# Finding a crystal with a chosen maximum zone-centre phonon frequency without LO shift among crystals of space group P3m1

Here we search among 14 crystals of space group P3m1 for a maximum zone-centre phonon frequency without LO shift of 723 cm⁻¹. A result within 20 cm⁻¹ counts as a match. We calculate the candidates one after another with SevenNet-l3i5 in SevenNet 0.13.0.

The table below lists the bulk modulus of each candidate, known from earlier calculations.

```
candidate    bulk modulus (GPa)
Mg4Hg2TeSe5                  41
TaSi2C3                     203
TiMoN                       276
Mn4Hg2TeSe5                  43
TaNbN                       253
Mg3Cd3SeS5                   52
LiBSe2                       48
NbGeC2                      177
Si2GeSn3                     48
ZrHfAlN3                    263
ZrHfVN3                     226
SiGe2Sn3                     55
MgSnAs2                      44
TaV2MoCN3                   307
```

Earlier results for crystals of space group P3m1 show that those with a higher bulk modulus mostly have a higher maximum zone-centre phonon frequency without LO shift as well. We can use this to guide our choice among the candidates.

The first candidate is MgSnAs2. Its maximum zone-centre phonon frequency without LO shift comes out as 270 cm⁻¹. Too low. So the next pick has a higher bulk modulus. TiMoN, with 276 GPa, gives 542 cm⁻¹. Since the value is too low, a crystal with a higher bulk modulus is chosen next. This is TaV2MoCN3, with 307 GPa, and it gives 723 cm⁻¹. Because this result is within the tolerance, this crystal is the one we were looking for.